At which strain along [100] under uniaxial stress does the minimum direct gap of ZnBeS2 (P-4m2) reach 3.02 eV, within 0.01 eV? Calculations with PBE in FLEUR answer this. All calculations start from structures that had been relaxed with PBEsol. Runs can only be done at -3.6, -2.4, -1.2 and 0 %. Nothing in between is available.

We start at 0 % and obtain 3.19 eV. With the first run at an extreme setting giving too high a value, there was only one way to go, and -1.2 % was run next, giving 3.15 eV. Right direction, but too short a step. The run at -2.4 %, further on, yields 3.10 eV. A straight line through the two latest runs crosses the target at about -4.3 %. The run at -3.6 %, nearest to this, gives 3.02 eV. This lies within the tolerance, and the search ends.

Below, the runs discussed above are listed in the sequence in which they were performed.

| strain (%) | minimum direct gap (eV) |
|---|---|
| 0 | 3.19 |
| -1.2 | 3.15 |
| -2.4 | 3.10 |
| -3.6 | 3.02 |